## Finding a crystal with a target band gap among crystals that contain aluminium

Our target is a band gap of 3.11 eV, with a tolerance of 0.20 eV, somewhere among 12 crystals that contain aluminium. We calculate the candidates one by one with HSE06 in the unnamed code. We did not relax the structures with the same method: that step was done with PBEsol. We already have the mean atomic mass for all candidates, as listed here.

```
candidate          mean atomic mass (u)
ScAlIn4N6 (P3m1)                  51.27
Al2InBN4 (P-42m)                  29.45
AlIn3Sb3As (R3m)                 101.46
YAl3In2N6 (P3m1)                  40.29
AlGa2AsP4 (P-4m2)                 45.66
Li3Al2GaO6 (C2/m)                 20.04
AlGa2BiO6 (Cm)                    47.14
GaAlAs2 (P3m1)                    61.64
LaYAl2O6 (I-42m)                  37.78
YAl6GaIn4N12 (P1)                 39.50
Al2In4AsP5 (Pmm2)                 61.92
KNaAlGaTe4 (I222)                 83.65
```

Earlier results for crystals that contain aluminium show that those with a higher mean atomic mass mostly have a smaller band gap. This guides which candidate to try next.

Our first calculation, for YAl3In2N6, gives a band gap of 2.28 eV. Since the value is too low, we pick Al2InBN4, whose mean atomic mass is lower at 29.45 u. The calculation gives 3.24 eV. Its result is within the tolerance, so the search stops here with this crystal as the answer.